We search for the strain along [0001] under uniaxial stress that brings the volume per atom of HfSeS (P3m1) to 23.194 Å³ ± 0.050 Å³, using PBE+D3(BJ) in GPAW. Runs are restricted to 0, +1.5, +3 and +4.5 %, with no intermediate settings possible.

We start at 0 % and obtain 22.860 Å³. Because stretching a crystal usually gives it more volume, a value that is too low points to +3 % as the next setting. That run gives 23.487 Å³. A straight line through the last two results puts the target near +1.6 %. We run the nearest available setting, +1.5 %, and get 23.168 Å³. This is within the tolerance, so the search ends after three runs.